# The biaxial strain in the (001) plane at which KLiTe (P4/nmm) attains a chosen density

We next determine the biaxial strain in the (001) plane that gives KLiTe (P4/nmm) a density of 3.21 g/cm³, within 0.01 g/cm³, through a series of PET-OMAD-S calculations in UPET 0.3.1. Runs are available at -1.5, 0, +1.5 and +3 % and at no other settings.

Beginning at 0 %, we find 3.31 g/cm³. The value so far is too high. Since stretching a crystal usually lowers its density, the next run moved to +3 %, which gave 3.20 g/cm³. That result lies within the tolerance, and no further runs were needed. The search took two runs in total.